Setting thickness of a film with (110) faces to obtain a target mean nearest-neighbour distance for RbNaF2 (P4/mmm)

Runs with r2SCAN in VASP 6.6.1 were made to find the thickness of a film with (110) faces at which RbNaF2 (P4/mmm) had a mean nearest-neighbour distance of 2.4752 Å, within 0.0030 Å. The workflow allowed runs at 5.3, 7.9, 10.6 and 13.2 Å and at no other settings.

The search began at 10.6 Å, which gave 2.4504 Å. The result was too low. With only one point, the direction was unknown, so 7.9 Å was tried next, and it gave 2.4367 Å.

Since the last change went in the wrong direction, the next run was placed at 13.2 Å instead. It gave 2.4735 Å. This was within the tolerance of the target, and the search ended after three runs.

The table below lists every run described above, in the order in which it was carried out.

\begin{tabular}{lr}
\hline
thickness (Å) & mean nearest-neighbour distance (Å) \\
\hline
10.6 & 2.4504 \\
7.9 & 2.4367 \\
13.2 & 2.4735 \\
\hline
\end{tabular}